r2SCAN+D3(BJ) calculations in GPAW are used to find the biaxial strain in the (001) plane at which Ga4AsP3 (P-4m2) has a density of 4.447 g/cm³, to within 0.006 g/cm³. The available settings are -2.4, -1.6, -0.8 and 0 %, and no runs can be made at other values.

First run at -0.8 %: 4.489 g/cm³. The last result is too high, and stretching a crystal usually lowers its density. The next run therefore uses 0 % and gives 4.449 g/cm³. This is within the tolerance, so the search ends.